Suppose we need a crystal with a band gap of 0.754 eV, within 0.050 eV, and we have 11 crystals that contain indium to choose from. The band gap is calculated with HSE06@PBE in GPAW, one candidate at a time. The structures used here were not relaxed with the same method but had been relaxed beforehand with PBEsol.

The following table lists the candidates together with their mean atomic mass, which is already known.

```
candidate,mean atomic mass (u)
In2BrN (R3m),81
Al5In3P8 (Cm),45
Al2In2S5O (C2),46
Al2InF9 (P-3m1),28
GaInAsP (Pmn2_1),73
In2Se3 (P6_1),93
Al2In4SbP5 (Pm),66
AlIn3N4 (Pm),53
AlGa8InAs10 (P-4),72
Ga5InAs6 (P31m),76
Al2GaInSb4 (Amm2),91
```

Earlier work on crystals that contain indium shows a trend that helps here, since a higher mean atomic mass tends to come with a smaller band gap. Following this trend, we can pick the next candidate more sensibly.

The first candidate is Al2In4SbP5, and the calculation gives a band gap of 0.982 eV.

The result is too high. Following our rule, we turn to AlGa8InAs10, which has a higher mean atomic mass of 72 u, and obtain 1.168 eV.

The rule of thumb did not work for AlGa8InAs10, whose result lies further from the target. The mean atomic mass is evidently not the whole story, and we keep searching. Since the result is too high, the next candidate should have a higher mean atomic mass. Ga5InAs6, at 76 u, gives 0.951 eV.

A linear estimate from the last two results gives a mean atomic mass of about 80 u. The closest remaining candidate is In2BrN, at 81 u. The result is 1.352 eV.

For In2BrN the rule of thumb fails, since the value moved away from the target. We keep in mind that the mean atomic mass is not all that counts and continue. Since the result is too high, the next candidate should have a higher mean atomic mass. Al2GaInSb4, at 91 u, gives 0.784 eV.

This crystal therefore meets the target of 0.754 eV within the tolerance, and the search stops after five runs.